This entry determines the biaxial strain in the (11-20) plane at which the mean nearest-neighbour distance of WO3 (P6/mmm) reaches 1.907 Å, within 0.002 Å, using PET-MAD-S 1.6 calculations in UPET. The data cover the settings -2.4, -1.2, 0, +1.2 and +2.4 % and no others.

A first calculation at 0 % returns 1.899 Å. It is known that stretching a crystal usually moves its atoms apart. With the current value too low, the next run uses +1.2 % and yields 1.908 Å. Here the result is close enough to 1.907 Å to fall within the tolerance, which ends the search. An exact value of 1.907 Å corresponds, by interpolation, to about +1.07 %.